Matching a wanted band gap among crystals that contain tellurium

Among 9 crystals that contain tellurium, we seek one whose band gap is 4.0 eV, within 0.1 eV. Calculations with r2SCAN+D4 in VASP check the candidates one at a time.

Earlier calculations give the formation energy of each candidate. The table lists them.

```
candidate   structure  formation energy (eV/atom)
MgTe         wurtzite                       -1.06
AgTe2Se        I4/mmm                       -0.02
AgInTe2         I-42d                       -0.35
SiTe2            Ibam                       -0.05
Mg2SbTe2     P6_3/mmc                       -0.36
Si2TeS3            Cm                       -0.60
Ga2TeSe        P6_3mc                       -0.52
Bi3SbTe6           Pm                       -0.24
BaLiLaTeO6      F-43m                       -2.61
```

Among crystals that contain tellurium, a higher formation energy mostly goes with a smaller band gap, according to earlier results. The search uses this to pick the next candidate. First up is Bi3SbTe6, with a band gap of 0.6 eV. The result is below the target. We turn to a crystal with a lower formation energy: BaLiLaTeO6, at -2.61 eV/atom. Its result is 4.0 eV. The result is within the tolerance of the target value. This crystal is the answer.